Finding the biaxial strain in the (010) plane that gives HfTa2V2C5 (Immm) a target in-plane stress

The goal is an in-plane stress of -11.55 GPa, within 1.00 GPa, for HfTa2V2C5 (Immm), and the setting we vary is the biaxial strain in the (010) plane. All runs use PET-OMat-S in UPET. The settings open to us are -1.6, -0.8, +0.8 and +1.6 %, and no runs are possible in between.

The search begins at +1.6 %, where the value is 9.16 GPa.

Our current value is too high. Physics points the way here: more stretching needs more tensile stress. Following that, we moved to -0.8 % and obtained -5.30 GPa.

A linear estimate based on the last two runs suggests about -1.84 %, so the next run is at -1.6 %, which comes out at -11.23 GPa.

The result is within the tolerance, which completes the search after three runs.

Taken together, the calculations above make up the following sequence of runs.

| strain (%) | in-plane stress (GPa) |
|---|---|
| 1.6 | 9.16 |
| -0.8 | -5.30 |
| -1.6 | -11.23 |